# Searching crystals of space group I4_1md for a target elastic constant C44

Task: among 8 crystals of space group I4_1md, find one whose elastic constant C44 is 112.64 GPa, within 3.00 GPa. Candidates are computed one after another. We use SevenNet-l3i5 in SevenNet.

The formation energy of every candidate is known from earlier calculations. It is shown below.

```
candidate	formation energy (eV/atom)
TiMoN	-0.923
LaAlGe	-0.732
LaIrGe	-0.868
SiCO4	-1.820
TiSiO4	-2.738
InIrO4	-0.983
NbP	-1.008
GaIrO4	-1.144
```

Among crystals of space group I4_1md, a higher formation energy mostly goes with a lower elastic constant C44. Earlier results show this. We use it to pick the next candidate. The first candidate is GaIrO4. Its elastic constant C44 comes out as 91.65 GPa. The value is too low. We choose SiCO4, whose formation energy is lower, at −1.820 eV/atom. It returns 112.89 GPa. This crystal is the one we were looking for. The search ends.